At which strain along [001] under uniaxial stress does the mean nearest-neighbour distance of Ir (fcc) come to 2.6936 Å, within 0.0010 Å? This is determined from PBEsol calculations carried out in VASP. The set of settings at which runs are possible is limited to 0, +1.2, +2.4 and +3.6 %.

At 0 %, the first calculation yields 2.7106 Å. The search began at an extreme of the available settings. The value obtained there was too high, which leaves only settings on one side. Of these, +2.4 % is taken next and gives 2.6933 Å. At +2.4 %, the value of 2.6933 Å falls within the tolerance, which concludes the search after two runs.